Calculations with PBE in the unnamed plane-wave code were used to determine the biaxial strain in its plane for which MoTe2 (single layer) reaches a film height of 3.472 Å, within 0.007 Å. The available runs are restricted to 0, +1.5, +3 and +6 %, and intermediate settings were not computed.

The search began at +1.5 %, where the value is 3.578 Å. Since the value is too high and one run cannot tell which way to go, we checked +6 % as well and found 3.473 Å. This is within the tolerance, which ends the search after two runs.